Adjusting biaxial strain in the (001) plane to reach a set band gap for TaO2F (P4_2/mmc)

Search over the biaxial strain in the (001) plane for TaO2F (P4_2/mmc), target band gap 3.721 eV, tolerance 0.010 eV. Method HSE06@PBE, program GPAW 26.7.0. All structures had been relaxed with PBE prior to the calculations. Settings that can be run are limited to -3, -1.5, 0, +1.5 and +3 %.

The first calculation, at -1.5 %, yields 3.942 eV. Result too high, direction unknown from one point. Run at -3 % gives 4.003 eV. Straight-line estimate: +3.9 %. Next run at the nearest available setting, +3 %. Result 3.727 eV. That meets the target 3.721 eV within tolerance. Search stopped after three runs.